For Hf2NiCu (Amm2), the goal is a volume per atom of 15.985 Å³ within 0.010 Å³, and PBEsol calculations in Quantum ESPRESSO are used to find the biaxial strain in the (010) plane that achieves it. Only the settings -0.8, 0, +0.8 and +1.6 % were available for the calculations, and any answer must be drawn from them.

Starting at 0 %, the calculation returns 16.086 Å³.

The value so far was too high. Because stretching a crystal usually gives it more volume, the next run used −0.8 %, which gave 15.986 Å³. That is close enough to the target of 15.985 Å³, and the search is complete after two runs.